## RbSbF6 (R-3): adjusting thickness of a film with (11-20) faces to reach a prescribed minimum direct gap

The aim is to find the thickness of a film with (11-20) faces at which the minimum direct gap of RbSbF6 (R-3) reaches 6.70 eV, within 0.02 eV. This is determined by a series of r2SCAN calculations in the unnamed code. Within this study, a crystal can be evaluated at 3.9, 7.7, 11.6 and 15.5 Å only.

Starting at 15.5 Å, one obtains 6.24 eV. The first run used the extreme setting, and the value it gave is too low. Only settings on one side of the range remain, so 11.6 Å is tried next. It gives 6.30 eV. The direction of the last step was correct, but its size was insufficient. At 7.7 Å, further along, the result is 6.43 eV. Although the change was in the right direction, the target was not reached. Continuing to 3.9 Å yields 6.70 eV. The result lies within the tolerance, so the search is concluded.